### Strain along [111] under uniaxial stress needed for CrRh3 (Cu3Au type) to reach a target density

The objective was a density of 10.92 g/cm³ (tolerance 0.01 g/cm³) for CrRh3 (Cu3Au type), adjusted through the strain along [111] under uniaxial stress. Runs were done in VASP with r2SCAN. Only the settings 0, +1.2, +2.4 and +3.6 % were available for runs.

A first calculation at 0 % returned 11.00 g/cm³. It was known that stretching a crystal usually lowers its density. As the current value was too high, the search moved to +1.2 %, which gave 10.92 g/cm³. This was within the tolerance, and the search ended after two runs.